Here I looked for the biaxial strain in the (001) plane that gives TiNiSi (Pnma) a density of 5.93 g/cm³, allowing a deviation of 0.02 g/cm³. All runs used AM05 in SIESTA. One thing to be aware of is that the setting cannot be varied freely. Runs are possible at -1.5, 0, +1.5 and +3 % and at no other values.

A first run at 0 % gives 5.81 g/cm³. The current result is too low, and stretching a crystal usually lowers its density. Putting those two together, the next setting to try was -1.5 %. It gave 5.93 g/cm³. This is close enough to the target of 5.93 g/cm³, and the search ends after two runs.